Which of 17 crystals that contain cadmium has a minimum direct gap within 0.09 eV of 1.01 eV? Candidates are calculated one by one with PBEsol in the unnamed code. The table lists the formation energy of each candidate, taken from earlier calculations.

| candidate | formation energy (eV/atom) |
|---|---|
| CdTiO3 (R-3) | −2.34 |
| Li4Cd2GeSnS8 (Pm) | −0.87 |
| Ca5CdO6 (Cm) | −2.64 |
| MgCd4Te4Se (R3m) | −0.50 |
| Mg3CdO4 (Pm) | −2.23 |
| YInCdO4 (R3m) | −2.03 |
| Cd2SeS (I-42d) | −0.60 |
| CdHClO (P6_3mc) | −1.16 |
| SrCaCd4As4 (C2/m) | −0.60 |
| AlCd2AuSe4 (I-42m) | −0.50 |
| MgZn2Cd3O6 (P31m) | −1.40 |
| Cd4HgTe5 (Imm2) | −0.33 |
| CdAg2SiTe4 (I-42m) | −0.12 |
| BeCd3S4 (I-42m) | −0.74 |
| CdTiO3 (R3c) | −2.31 |
| Ga2CdS4 (I-4) | −0.71 |
| Mg2Cd3Te5 (R3m) | −0.56 |

The candidates are crystals that contain cadmium. For such crystals that contain cadmium, earlier results link a higher formation energy with a smaller minimum direct gap in most cases. The choice relies on this link. For the first candidate, MgZn2Cd3O6, the minimum direct gap comes out as 0.28 eV. To bring the value up, YInCdO4 is calculated next, with a lower formation energy of −2.03 eV/atom. It yields 1.02 eV. The value falls inside the tolerance. This is the crystal the search was for.